**Finding the biaxial strain in the (001) plane at which Mo2C (Pbcn) reaches a target density**

We look for the biaxial strain in the (001) plane that brings the density of Mo2C (Pbcn) to 9.017 g/cm³ (tolerance 0.010 g/cm³), using MACE-MPA-0 in MACE. Runs are possible only at 0, +1, +2 and +3 %.

A run at 0 % opens the search with 9.106 g/cm³.
With the value too high, the search turns to +2 %, because stretching a crystal usually lowers its density. The run gives 8.926 g/cm³.
A straight line through the last two runs reaches the target near +1.0 %. The nearest available setting is +1 %, which gives 9.016 g/cm³.
At +1 %, with 9.016 g/cm³, the target of 9.017 g/cm³ is met. The search takes three runs.